## Workflow record: volume per atom of CO2 (rutile) controlled by pressure

The question was which pressure gave CO2 (rutile) a volume per atom of 12.86 Å³, within 0.20 Å³. It was answered with calculations using HSE06+D3 in VASP 6.6.1. The workflow allowed runs at 0, 2, 4 and 8 GPa and at no other settings.

At 0 GPa, the first run gave 15.11 Å³. Because pressure lowers the volume per atom, a result that was too high indicated which side to search next. The workflow ran 2 GPa and obtained 12.86 Å³. This met the tolerance, and no further runs were needed. In total, two runs were made.